The question is at which strain along [100] under uniaxial stress the uniaxial stress of Ba2SrTi3O9 (Cmmm) reaches −2.09 GPa, within 0.50 GPa. I approached it with PBEsol calculations in GPAW. The available settings are limited to -1.6, -0.8, +0.8 and +1.6 %, so the answer has to be taken from among these.

At −1.6 %, the calculation gives −4.85 GPa. Because more stretching needs more tensile stress, and the current value is too low, the appropriate next step is +0.8 %. The run there gives 2.30 GPa. Linearly, the target would be reached at about −0.67 %. The nearest setting available is −0.8 %, and it yields −2.37 GPa. The result is within the tolerance, which ends the search after three runs.